Locating a crystal with a given net spin moment per atom among crystals that contain osmium

Using VASP with PBEsol, we calculate the net spin moment per atom of 11 crystals that contain osmium, one at a time, looking for a value of 0.977 μB within 0.040 μB. The table below lists the density of states near the Fermi level of every candidate, taken from earlier calculations.

```
candidate,DOS within 0.2 eV of the Fermi level (states/eV per atom)
GaFe4Os2Sn (Amm2),0.97
MnCoOsSi (F-43m),0.58
HgOs4Pb (P-6m2),1.24
GdOs2Si2 (I4/mmm),0.61
NbCo3Cu3Os (P-4m2),1.10
Na2OsBr3Cl3 (Fmm2),0.51
K2OsBr2Cl4 (Imm2),0.54
Li2NbOsO6 (R-3),0.47
Rb2OsBr3Cl3 (Fmm2),0.57
Sr2MgOsO6 (Fm-3m),0.43
K2OsBr3Cl3 (Fmm2),0.53
```

In earlier results for crystals that contain osmium, crystals with a higher density of states near the Fermi level have usually had a larger net spin moment per atom. The search makes use of this trend. First, GaFe4Os2Sn is calculated, giving a net spin moment per atom of 1.192 μB. Since the value is too high, we try GdOs2Si2, whose density of states near the Fermi level is lower at 0.61 states/eV per atom. The result is 1.410 μB. This result for GdOs2Si2 goes against the rule of thumb, moving away from the target. The density of states near the Fermi level is evidently not the only factor, so the search goes on. To bring the value down, we pick a crystal with a lower density of states near the Fermi level: Sr2MgOsO6, at 0.43 states/eV per atom. This gives 0.173 μB. The last two results, joined by a straight line, point to a density of states near the Fermi level near 0.55 states/eV per atom. We therefore try K2OsBr2Cl4 (0.54 states/eV per atom), the nearest remaining candidate, and obtain 0.222 μB. Too low. A higher density of states near the Fermi level should help, so MnCoOsSi is next, with a density of states near the Fermi level of 0.58 states/eV per atom. It gives 1.000 μB. That is within the tolerance, so the search ends here after five runs.